**Matching a target electron–phonon coupling constant within crystals with the fluorite structure**

Looking among 10 crystals with the fluorite structure for an electron–phonon coupling constant of 0.427 within 0.007. Electron–phonon coupling constant is calculated for one candidate at a time, with PBEsol in ABINIT 10.8.3. Fermi velocity for each candidate, from earlier calculations:

\begin{tabular}{lr}
\hline
candidate & mean Fermi velocity (×10⁵ m/s) \\
\hline
NiSi2 & 6.628 \\
PdSn2 & 9.577 \\
LaH2 & 5.072 \\
ScH2 & 5.667 \\
NbH2 & 5.579 \\
RhSn2 & 8.354 \\
CoSi2 & 7.600 \\
LuH2 & 7.210 \\
VH2 & 3.564 \\
ZnIn2 & 13.397 \\
\hline
\end{tabular}

Earlier results for crystals with the fluorite structure show that those with a higher Fermi velocity mostly have a larger electron–phonon coupling constant. This guides the choice.

CoSi2 first: 0.371.

The result is too low, so RhSn2 follows, its Fermi velocity higher at 8.354 ×10⁵ m/s. Result 0.426.

This crystal meets the target of 0.427 within tolerance. Search ends.